At what biaxial strain in the (001) plane does the mean nearest-neighbour distance of Ba2ScNbO6 (P4/mmm) reach 2.2033 Å, within 0.0020 Å? Calculations with PET-MAD-S 1.6 in UPET 0.3.1 were used to find out. Calculations are available only at the following settings: 0, +1.5, +3 and +4.5 %.

The search begins at 0 %, which gives 2.1732 Å.

The value so far is too low. Since stretching a crystal usually moves its atoms apart, the next setting to try is +3 %, which gives 2.2031 Å. That meets the target within the tolerance, which ends the search after two runs.